To find out which strain along [0001] under uniaxial stress brought the isotopically pure lattice thermal conductivity at 300 K of CdAs2O6 (P-31m) to 9.4 W/(m K) (within 0.1 W/(m K)), I did a series of calculations in VASP with PBEsol. Runs were possible at 0, +0.75, +1.5 and +2.25 % and at no other settings.

I started at +2.25 %, which gave 9.1 W/(m K). The result from the first run, made at an end setting, was too low. Because no setting existed past that end, the search could only continue in one direction, and +1.5 % gave 9.6 W/(m K). Neither +1.5 % nor +2.25 % gave a result within the tolerance, although these two neighbouring settings straddled 9.4 W/(m K). Interpolating linearly between them gave about +1.80 %. Of the two, +1.5 % came closest with 9.6 W/(m K).